Among 8 crystals of two elements, we look for a Debye temperature of 271.4 K, give or take 8.0 K. The candidates are calculated one after another using BLYP+D3(BJ) in SIESTA 5.4.2.

From earlier calculations we already know the mean nearest-neighbour distance of each candidate:

```
candidate     structure  mean nearest-neighbour distance (Å)
Mg3As2            P-3m1                               2.6310
MgTe          rock salt                               2.9339
Mg2Si      antifluorite                               2.7046
Sr2Si      antifluorite                               3.2586
HgTe             P3_221                               2.8003
ZnTe             P6_222                               2.6681
Ba2Si      antifluorite                               3.4405
Mg3Bi2            P-3m1                               2.9261
```

In earlier results for crystals of two elements, mean nearest-neighbour distance and Debye temperature mostly move in opposite directions: a larger mean nearest-neighbour distance tends to mean a lower Debye temperature.

1. We start with Ba2Si, whose Debye temperature comes out as 146.3 K.
2. Since the result is below the target, we pick a crystal with a smaller mean nearest-neighbour distance, namely Sr2Si (3.2586 Å). It gives 233.0 K.
3. We need to go up, so we try a smaller mean nearest-neighbour distance: MgTe at 2.9339 Å, which gives 321.7 K.

This search ends without a hit. The guiding rule, together with the three runs made, suggests a mean nearest-neighbour distance somewhere from 2.9339 Å to 3.2586 Å, yet every candidate left to try sits outside that range. The nearest value came from Sr2Si, at 233.0 K.